**Which of the crystals of space group P-42m has the Young's modulus we want?**

Among 12 crystals of space group P-42m, which one has a Young's modulus of 267.38 GPa, within 8.00 GPa? I find out with PET-MAD-S 1.6 calculations in UPET 0.3.1, one crystal at a time.

From earlier calculations I already know the volume per atom of every candidate:

```
candidate,volume per atom (Å³)
TaNbCu6Te8,26.463
MgZn2CdSe2S2,23.290
Mg5Cd3S8,23.632
ScAl5Ga2N8,11.139
Tl5CuSe8,29.421
YGa6InN8,12.626
NaCuAg2I4,34.812
ScAl2GaN4,11.636
AlGaB2As4,18.047
In4Sb2AsP,30.799
Ga4Sb2AsP,25.049
In4SbAsP2,28.527
```

In earlier results for crystals of space group P-42m, the volume per atom and the Young's modulus mostly move in opposite directions: a larger volume per atom usually means a lower Young's modulus. I let this guide the search.

I start with In4Sb2AsP. The calculation gives 58.99 GPa. This is too low, so I take a crystal with a smaller volume per atom next: ScAl5Ga2N8, whose volume per atom is 11.139 Å³. It gives 269.23 GPa. So this crystal is the one I wanted, and I stop here.